**Finding the thickness of a film with (001) faces at which AgBr (rock salt) reaches a target electron affinity**

Calculations at the PBE level in GPAW with local orbitals were used to locate the thickness of a film with (001) faces at which AgBr (rock salt) attains an electron affinity of 4.581 eV, to within 0.006 eV. Runs can be carried out only at 5.8, 8.8, 11.7 and 14.6 Å, with no intermediate settings.

At 8.8 Å, the initial run returns 4.523 eV. With the value below the target and only one point available, we added a run at 14.6 Å, which yields 4.597 eV. With the target bracketed by the runs at 8.8 Å and 14.6 Å, the intermediate setting 11.7 Å was tried next and yields 4.581 eV. This value is within the tolerance, so the search ends after three runs.